This search covers 10 crystals that contain silicon. The goal is a band gap of 2.2 eV, within 0.1 eV. Candidates are calculated one at a time with GFN1-xTB in tblite. We start from known values. The table shows the volume per atom of each candidate, taken from earlier calculations.

| candidate | volume per atom (Å³) |
|---|---|
| SiGe10Sn (Pm) | 24.706 |
| Si7Sn (P3m1) | 23.028 |
| Si5Ge3PbC3 (P3m1) | 17.706 |
| Si2GeC3 (P6_3mc) | 11.609 |
| Si5Ge3 (Pm) | 22.864 |
| TaSi5Ge3C3 (Cm) | 15.942 |
| Si6GeSn (P1) | 23.249 |
| Si3Ge5Sn2C10 (C2) | 12.183 |
| SiGe7Sn2C10 (C2) | 12.425 |
| SiGe2 (P3m1) | 23.468 |

Earlier data on crystals that contain silicon help here. In these, the band gap is mostly smaller where the volume per atom is larger. This tells us which candidate to try.

The first calculation is for TaSi5Ge3C3. It gives 0.0 eV. The last result is too low. We therefore try Si2GeC3, whose volume per atom of 11.609 Å³ is smaller. This gives 2.5 eV. By a straight line through the last two results, we need a volume per atom of about 12.129 Å³. Si3Ge5Sn2C10 has 12.183 Å³, the nearest value left. Its result is 2.2 eV. This crystal meets the tolerance. The search ends after three runs.